The question was at which strain along [001] under uniaxial stress the transverse strain of Fe3C (Pnma) would be -0.285 %, with a tolerance of 0.060 %. It was answered by runs with PBE in GPAW 26.7.0. The runs were restricted to the following settings: -2, -1, +1 and +2 %.

The search began at -1 %, where the calculation gave 0.313 %.

The result up to this point was too high. Because a crystal that is stretched in one direction usually shrinks across it, the setting was changed to +2 %. This gave -0.593 %.

A linear estimate from the last two runs gave about +1.0 %, and the calculation was therefore made at +1 %, the nearest setting, yielding -0.301 %.

The target of -0.285 % was thereby met within the tolerance, and the search ended after three runs.

Each of the runs described above appears in the table below, in the order in which it was made.

| strain (%) | transverse strain (%) |
|---|---|
| -1 | 0.313 |
| 2 | -0.593 |
| 1 | -0.301 |